This section looks for a crystal among 10 crystals of three elements whose volume per atom is 22.4 Å³, within 0.6 Å³. Candidates are calculated one after another with PBEsol+U in VASP.

The following table lists the known mean atomic mass of each candidate.

```
candidate         structure  mean atomic mass (u)
BaSnO3     cubic perovskite                  60.8
CaBe3O4               I-42m                  16.4
VRuO4                  Cmmm                  36.0
ZnCdO2               P4/mmm                  52.4
MnCdTe2               P-4m2                 105.6
ZnSnAs2               I-42d                  83.5
CuScO2                 R-3m                  35.1
In6TeO12                R-3                  53.1
PbTiO3                 P4mm                  60.6
CaMoN2             P6_3/mmc                  41.0
```

Guided by earlier results for crystals of three elements, the search assumes that a higher mean atomic mass mostly means a larger volume per atom.

The first candidate is In6TeO12, and its volume per atom comes out as 12.4 Å³. With the result too low, ZnSnAs2 follows, having a higher mean atomic mass of 83.5 u. It gives 24.8 Å³. The result exceeds the target. Moving to a lower mean atomic mass, the next candidate is BaSnO3 (60.8 u), which gives 14.1 Å³. The search closes here with no crystal found, after three runs. Expected range for mean atomic mass, from the results and the search rule: 60.8 u to 83.5 u. No candidate that is still untried lies within it. Closest result: 24.8 Å³, for ZnSnAs2.